At what share of Si replaced by B does the distance to the site's neighbours of Si3C (Imm2) reach 1.716 Å, to within 0.005 Å? We answer this with calculations using r2SCAN in the unnamed plane-wave code. Runs are available only at 0, 1.85, 3.33 and 8.33 %, and no intermediate settings may be used.

At 1.85 %, the starting point, the result is 1.730 Å. We are above the target and do not yet know the direction to move in, so we calculate at 3.33 % as well and get 1.716 Å. The result lies within the tolerance, and the search for 1.716 Å is complete after two runs.